## Finding the pressure at which HfSnO4 (P-4m2) reaches the wanted change in volume per atom

At what pressure does the change in volume per atom of HfSnO4 (P-4m2) come to -4.7 %, within 0.2 %? The runs below, done with PET-MAD-S 1.6 in UPET 0.3.1, answer this. Keep in mind that we can run it at 3, 6, 9 and 12 GPa, and at no other setting.

Starting at 3 GPa, the result was -1.7 %. Next comes 6 GPa, with a result of -3.3 %. The reason for this choice is that the first run, at an end of the available settings, gave a value that was too high, which leaves only one side open.

The linear estimate from the two latest runs is about 8.6 GPa. At 9 GPa, the nearest setting available, the result was -4.7 %. That meets the target within the tolerance, so there was no need to go further. In all, the search used three runs.

For reference, this is the full list of runs, in the same order as they were carried out.

```
pressure (GPa)  change in volume (%)
3                               -1.7
6                               -3.3
9                               -4.7
```